Calculations with revPBE in GPAW, made for one candidate at a time, are to find which of 14 crystals that contain oxygen has a density of 4.335 g/cm³, within 0.100 g/cm³. The search can draw on the mean atomic mass of each candidate, already known and given in the table below.

| candidate | structure | mean atomic mass (u) |
|---|---|---|
| WO3 | P-42_1m | 57.96 |
| LuAl2GaO6 | R3 | 39.47 |
| In2O3 | C2/m | 55.53 |
| PbTiO3 | cubic perovskite | 60.61 |
| TiGeO4 | P-4m2 | 30.75 |
| GeSnO4 | P-4m2 | 42.56 |
| HfSiO4 | I4_1/amd | 45.10 |
| BaRuO3 | cubic perovskite | 57.28 |
| HfO2 | I4_1/amd | 70.16 |
| ScAl2GaO6 | R3 | 26.46 |
| VO2 | fluorite | 27.65 |
| AgAuO | P4/mmm | 106.95 |
| Al2GaInO6 | R3 | 33.45 |
| SiGeO4 | Cmmm | 27.45 |

Earlier results for crystals that contain oxygen show that those with a higher mean atomic mass mostly have a higher density. This relation guides the choice among the candidates. The search starts with TiGeO4, which gives 4.776 g/cm³. The value exceeds the target, so the search moves to a lower mean atomic mass, taking ScAl2GaO6 (26.46 u). Its result is 4.353 g/cm³. With this result the search is complete after two runs, and this crystal is the one sought.